For Al4In2As5P (P3m1), the question is which shear strain between [1-100] and [11-20] gives a mean nearest-neighbour distance of 2.6587 Å, with a tolerance of 0.0010 Å. The runs use PET-OMat-S in UPET. Calculations are available only at 0, +1.8, +3.6 and +5.4 %.

The first run, at 0 %, gives 2.6803 Å.

At the first setting, which lies at the edge of the range, the value was too high. The search continues on the only side left, with +1.8 %, and the result is 2.6743 Å.

The last two runs, joined by a straight line, point to about +6.5 %. The nearest setting on offer is +5.4 %. It gives 2.6591 Å.

That is close enough to the target of 2.6587 Å, and the search stops here.